Adjustment of the biaxial strain in the (0001) plane to reach a chosen band gap for YAlGaInO6 (R3)

For YAlGaInO6 (R3), we look for the biaxial strain in the (0001) plane giving a band gap of 3.003 eV, accepting results within 0.009 eV. The calculations use RPBE in VASP. The geometries used here were obtained from an earlier relaxation with r2SCAN. Runs are possible at -0.5, 0, +0.5 and +1 % and at no other setting.

Starting at 0 % gives a value of 2.942 eV. Since the value is too low and one run gives no sense of direction, +1 % is tried next. The result is 2.811 eV.

A straight line through the last two runs reaches the target at about −0.47 %. The nearest available setting is −0.5 %, which gives 3.001 eV. This lies within the tolerance, so the search ends.